Out of 10 crystals of space group P1, the aim was to find one with a band gap of 2.07 eV, allowing 0.10 eV. Candidates were calculated one after another with PBEsol in GPAW 26.7.0. Earlier calculations had given the formation energy for every candidate. These values are collected in the following table.

```
candidate     formation energy (eV/atom)
GeSnSb2Te5                         −0.10
Na2CaZrO4                          −2.70
Si2As3PO14                         −1.69
GePbBi2Te5                         −0.16
ZrW3O8                             −2.12
SiGeSnPb2C3                         0.84
MgHgSi2S5O                         −0.83
Mg4Si2GeSnN8                       −0.89
Cd2GeSnP4                          −0.05
Sn4Se5S3                           −0.29
```

For crystals of space group P1, earlier results indicated that a higher formation energy mostly went with a smaller band gap. We used this to choose among the candidates. A first run was made for Cd2GeSnP4, giving 0.00 eV. Since the value was below the target, the search moved to a lower formation energy with ZrW3O8, at −2.12 eV/atom, which gave 0.00 eV. The value lay below the target, so the search moved to a lower formation energy. For Na2CaZrO4, with −2.70 eV/atom, the calculation gave 3.41 eV. After three runs, the search was stopped. The results gathered and the guiding rule placed the formation energy of the wanted crystal between −2.70 eV/atom and −2.12 eV/atom, but no remaining candidate had a value there. Of the crystals computed, Na2CaZrO4 came closest, with 3.41 eV.